**Finding the biaxial strain in the (001) plane that gives Cu2HgSnSe4 (I-42m) a desired volume per atom**

At which biaxial strain in the (001) plane does the volume per atom of Cu2HgSnSe4 (I-42m) come to 23.9 Å³, within a tolerance of 0.1 Å³? To answer this, a series of PET-OMAD-S calculations was run in UPET. Calculations are available only at -1.2, 0, +1.2 and +2.4 %, so the answer can be given only in terms of these settings.

The first run, at 0 %, gives 24.1 Å³.

The present value is too high. Given that stretching a crystal usually gives it more volume, the appropriate step is towards −1.2 %, and the run at that setting returned 23.9 Å³.

No further calculation is required, as this result already lies within the tolerance.